The aim is to find which of 13 crystals that contain lithium has a band gap of 5.128 eV, within 0.200 eV. The band gap is calculated for one candidate at a time with PBE in FLEUR MaX-R8.1. The structures used here had been relaxed previously with a separate method, PBEsol. The following table gives the known mean atomic mass of every candidate.

| candidate | mean atomic mass (u) |
|---|---|
| LiBr (rock salt) | 43.42 |
| CsLiTa2O6 (Fm-3m) | 59.77 |
| LiRhPb4 (I422) | 156.44 |
| Na7LiO4 (P-43m) | 19.32 |
| LiLuO2 (I4_1/amd) | 53.48 |
| Li2Te (antifluorite) | 47.16 |
| Li2GaAu (F-43m) | 70.14 |
| Li2HfF6 (P-31m) | 34.04 |
| LiIn (R-3m) | 60.88 |
| CaLiSb (P4/nmm) | 56.26 |
| Li4NF (I4_1/a) | 10.13 |
| Li3In2 (R-3m) | 50.09 |
| LiTi (CsCl type) | 27.40 |

Previous results for crystals that contain lithium show mean atomic mass and band gap varying in opposite directions in most cases, those with a higher mean atomic mass having a smaller band gap. This was used to direct the search.

Starting with LiLuO2, the calculated value is 4.088 eV. This result is too low, so a crystal with a lower mean atomic mass is taken next: Li2HfF6, with 34.04 u. It gives 7.774 eV. A linear estimate from the last two results places the target near a mean atomic mass of 48.00 u. The closest remaining candidate is Li2Te (47.16 u), which gives 2.465 eV. A straight line through the last two results puts the target at a mean atomic mass of about 40.58 u. Of the remaining candidates, LiBr comes nearest, with 43.42 u, and gives 5.154 eV. This crystal is therefore the one sought.